You wanted to know what biaxial strain in the (001) plane brings the strain normal to the plane of Li2FeO3 (C2/m) to 0.513 %, give or take 0.100 %. I ran PBEsol calculations in VASP to find out. We can run at -2, -1, +1 and +2 %, but not at anything in between or beyond those.

A first calculation at −2 % came out at 1.041 %. So far the value had come out too high. As a crystal that is stretched in a plane usually gets thinner across it, the sensible next step was +1 %, and that run gave −0.486 %. Fitting a straight line to the last two runs points to about −1.0 %. The run at −1 %, as close to that as the settings allow, gave 0.523 %. That falls within the tolerance, so no further runs were needed.